The task is to find, among 8 crystals that contain tin, a crystal with a band gap of 1.076 eV, give or take 0.050 eV. Calculations with PBE+D3(BJ), carried out in GPAW, are made for one candidate after another. It should be kept in mind that the geometries come from a prior relaxation with PBEsol.

The mean atomic mass is already known for every candidate, and the table below lists it.

```
candidate	structure	mean atomic mass (u)
AgAuSn3	C2	132
GeSnO4	P2_1/m	43
CdHgSnSe4	I-4	107
CdHgSnTe4	I-4	135
Ge3Sn	R3m	84
SiGe2SnO8	Immm	35
CdHgSnS4	I-4	80
MgSnN2	R3m	43
```

Among crystals that contain tin, a higher mean atomic mass has mostly gone together with a smaller band gap in earlier results, and the search uses this to decide which candidate to try.

For the first candidate, CdHgSnSe4, the band gap is found to be 0.436 eV.

Since the value lies below the target, we turn to a crystal with a lower mean atomic mass, namely CdHgSnS4 with 80 u, and obtain 1.042 eV.

With that, the search is over, since this crystal matches the target within the tolerance after two runs.